Which of 13 crystals that contain germanium has a formation energy of −0.6428 eV/atom, within 0.1000 eV/atom? To find out, I calculated the formation energy with PBEsol in GPAW 26.7.0 for one candidate after another.

Earlier calculations give the volume per atom for all candidates. I list them below.

| candidate | structure | volume per atom (Å³) |
|---|---|---|
| Si2GeSn | P2_1/m | 24.0 |
| MgGeAsP | P-4 | 23.3 |
| HfSi2GeO8 | I-4m2 | 10.2 |
| Ge3SnS4 | Pmmm | 20.1 |
| MgSi2GeN4 | I-4 | 11.4 |
| Na2CdGeO4 | Pmm2 | 11.5 |
| Zr4Co7Ge6 | Im-3m | 13.9 |
| Hf2GeSnO8 | Cmmm | 11.7 |
| Hf2SiGeO8 | I-4m2 | 11.3 |
| Ge2SnPb4C3 | P3m1 | 21.9 |
| Cu2GePbSe4 | I-4 | 24.8 |
| Sc2GeSnO7 | Cm | 13.3 |
| Si9Ge2C | P3m1 | 19.0 |

Among crystals that contain germanium, the earlier calculations mostly pair a larger volume per atom with a higher formation energy. I applied this rule only to crystals that contain germanium when choosing the next candidate.

I started with Cu2GePbSe4, whose formation energy came out as −0.1805 eV/atom.

That is too high, so I moved to a crystal with a smaller volume per atom: MgGeAsP, at 23.3 Å³. It gave −0.2621 eV/atom.

To bring the value down, I turned to a crystal with a smaller volume per atom. That was Ge2SnPb4C3, at 21.9 Å³, which gave 1.0159 eV/atom.

With Ge2SnPb4C3 the value moved away from the target, which the rule of thumb did not predict. The volume per atom is not the whole story, and I continued. To bring the value down, I turned to a crystal with a smaller volume per atom. That was Zr4Co7Ge6, at 13.9 Å³, which gave −0.6972 eV/atom.

This crystal is the one I was looking for, so the search ends here.